Looking for an effective electron mass of 0.369 mₑ within 0.002 mₑ among 8 crystals with the zinc-blende structure, calculating one candidate at a time with PBE in Elk. Before these calculations, all structures had been relaxed with PBEsol.

Earlier calculations give the band gap for all candidates, collected in this table.

```
candidate  band gap (eV)
ScN                 2.43
GaP                 1.58
AlAs                1.47
AlSb                1.23
GaN                 1.76
BeTe                1.96
AlP                 1.59
BeSe                2.62
```

Earlier results for crystals with the zinc-blende structure show that those with a larger band gap mostly have a larger effective electron mass, which helps pick the next candidate. Starting with GaN: 0.161 mₑ. Below target. Next is ScN, with a larger band gap (2.43 eV). Result: 0.834 mₑ. The linear estimate points to a band gap of about 1.97 eV. Closest among the rest is BeTe, with 1.96 eV. Result: 0.355 mₑ. Search closed after three runs without a hit. Going by the results so far and the rule we used to steer the search, the crystal we want should have a band gap between 1.96 eV and 2.43 eV, but none of the remaining candidates falls in that window. The closest was BeTe, at 0.355 mₑ.